**Locating a target density among crystals that contain tellurium**

Among 11 crystals that contain tellurium, the search is for one with a density of 4.25 g/cm³ within 0.09 g/cm³, using PBE calculations in VASP 6.6.1, one candidate at a time. The following table gives the mean atomic mass of each candidate, which is already known.

| candidate | mean atomic mass (u) |
|---|---|
| BeCd3Te4 (I4/mmm) | 107.08 |
| VSnTe3 (P-6m2) | 110.49 |
| SnTe (zinc blende) | 123.16 |
| Sn2TeS (I4mm) | 99.27 |
| In2TeBr4 (R-3m) | 96.69 |
| NbTlTe4 (I4mm) | 134.61 |
| BaNa2Te2 (I4/mmm) | 87.70 |
| YHgTe2 (P-4m2) | 136.17 |
| Zr2NbTe4 (P-3m1) | 112.25 |
| MgZn2Te3 (P3m1) | 89.64 |
| Be3Te2S (C2/m) | 52.38 |

In earlier results for crystals that contain tellurium, the density is mostly higher where the mean atomic mass is higher. This is used to choose the next candidate.

Starting with SnTe, the calculation gives 4.36 g/cm³. Too high. Next comes VSnTe3, whose mean atomic mass is lower, at 110.49 u, and its result is 6.33 g/cm³. Against the rule of thumb, VSnTe3 takes the result further from the target. The mean atomic mass alone does not decide, and the search goes on. With the result too high, Be3Te2S is chosen for its lower mean atomic mass of 52.38 u. It yields 4.19 g/cm³. Here the search stops, since this crystal meets the target within the tolerance.